Screening bismuth-doped crystals by substitution energy

The task: find, among 10 bismuth-doped crystals, a crystal whose substitution energy equals 2.8 eV to within 0.3 eV. r2SCAN+rVV10 calculations in the unnamed plane-wave code handle one candidate at a time.

We start from the change in volume per atom of the candidates, which earlier calculations provide and the following table shows.

\begin{tabular}{lrrr}
\hline
candidate & crystal structure & defect & change in volume (\%) \\
\hline
Ge7SnSe8 & Cm & Bi-doped, cell of 32 atoms & 0.802 \\
ZnTe & wurtzite & Bi-doped, cell of 36 atoms & 2.723 \\
Li2TiF6 & P4\_2/mnm & Bi-doped, cell of 36 atoms & 4.397 \\
ZnGa2O4 & spinel & Bi-doped, cell of 28 atoms & 6.696 \\
Ga2Se3 & I4\_1md & Bi-doped, cell of 40 atoms & 1.577 \\
BaZrO3 & I4/mcm & Bi-doped, cell of 40 atoms & 1.336 \\
ThGeSe & I4/mmm & Bi-doped, cell of 30 atoms & 1.355 \\
WSi2 & P6\_222 & Bi-doped, cell of 27 atoms & 4.231 \\
PbO & P6\_3mc & Bi-doped, cell of 32 atoms & -0.743 \\
SnPbTe2 & R-3m & Bi-doped, cell of 28 atoms & -0.481 \\
\hline
\end{tabular}

For bismuth-doped crystals, earlier results link a larger change in volume per atom mostly to a higher substitution energy. We pick candidates with this in mind.

The search begins with Bi-doped WSi2 and obtains 5.2 eV.

The result exceeds the target. Next comes Bi-doped ZnTe, whose change in volume per atom is smaller at 2.723 %, and it yields 2.8 eV.

This meets the target 2.8 eV, so this crystal is the one we look for. The search ends after two runs.